Here we search 9 crystals that contain aluminium for a longitudinal speed of sound of 5.926 km/s, to within 0.200 km/s. Each candidate is calculated in turn with MACE-MPA-0, using MACE. Each candidate's mean atomic mass is already available. Here they are.

```json
[
  {"candidate": "Al2NiRu", "structure": "Heusler", "mean atomic mass (u)": 53.43},
  {"candidate": "AlInO3", "structure": "Imma", "mean atomic mass (u)": 37.96},
  {"candidate": "Ti4Al3C6", "structure": "P6_3/mmc", "mean atomic mass (u)": 26.50},
  {"candidate": "ZnAlPd", "structure": "half-Heusler", "mean atomic mass (u)": 66.26},
  {"candidate": "Al4PN3", "structure": "Cm", "mean atomic mass (u)": 22.62},
  {"candidate": "TiAlNiRh", "structure": "P4mm", "mean atomic mass (u)": 59.11},
  {"candidate": "LuAl3", "structure": "Cu3Au type", "mean atomic mass (u)": 63.98},
  {"candidate": "Al4As3P", "structure": "I-42m", "mean atomic mass (u)": 45.46},
  {"candidate": "AlGa2In3P6", "structure": "Cm", "mean atomic mass (u)": 58.06}
]
```

Previous results for crystals that contain aluminium point to a simple pattern. Where the mean atomic mass is higher, the longitudinal speed of sound is mostly lower, and the search follows that.

The first candidate is Al4PN3, with a longitudinal speed of sound of 9.107 km/s.

Above target. Next is Al2NiRu, chosen for its higher mean atomic mass (53.43 u), and it gives 6.756 km/s.

Joining the last two results with a straight line suggests a mean atomic mass near 64.31 u. Among those left, LuAl3 is nearest with 63.98 u. It comes out at 5.309 km/s.

A straight line through the last two results puts the target at a mean atomic mass of about 59.48 u. Of the crystals left, TiAlNiRh comes nearest, at 59.11 u, and gives 5.904 km/s.

That is a match, which ends the search after four runs.